On the strain along [110] under uniaxial stress required for a given volume per atom of CeO2 (fluorite)

The aim was a volume per atom of 13.484 Å³ for CeO2 (fluorite), to within 0.005 Å³, by adjusting the strain along [110] under uniaxial stress. The calculations used r2SCAN in VASP 6.6.1. It should be said that the calculations are restricted to 0, +0.8, +1.6 and +2.4 %.

At 0 %, the calculation gives 13.378 Å³. Because stretching a crystal usually gives it more volume, and the current value is too low, the appropriate next step is +1.6 %. The run there gives 13.447 Å³. Linearly, the target would be reached at about +2.46 %. The nearest setting available is +2.4 %, and it yields 13.484 Å³. This agrees with 13.484 Å³ within the tolerance, so no further runs are needed.